At which share of Si replaced by As does Ta2Si (I4/mcm) reach a lattice parameter c of 5.0830 Å, within 0.0040 Å? This is determined by calculations with r2SCAN in the unnamed code. The data set contains runs at 0, 6.25, 12.5 and 25 % and at no other settings.

Starting value: 5.1216 Å at 25 %. Result of the first run, at an extreme setting: too high. Settings on one side are therefore excluded, and 12.5 % is run next. It gives 5.0823 Å. This is within the tolerance, and the search ends.